Search over the pressure for a target volume per atom of KLaZr2O6 (I-42m)

The aim is a volume per atom of 13.13 Å³ for KLaZr2O6 (I-42m), within 0.02 Å³. The pressure required is searched for with LDA in Quantum ESPRESSO 7.5. No settings other than 0, 1.5, 3 and 4.5 GPa were considered in the runs.

At 0 GPa, the first run yields 13.33 Å³. The result is too high, and pressure lowers the volume per atom. The next setting is therefore 1.5 GPa, for which 13.22 Å³ is obtained.

From the last two runs, a straight line suggests about 2.7 GPa. The closest setting available is 3 GPa, which yields 13.12 Å³. With this, the tolerance is satisfied. In total, three runs were made.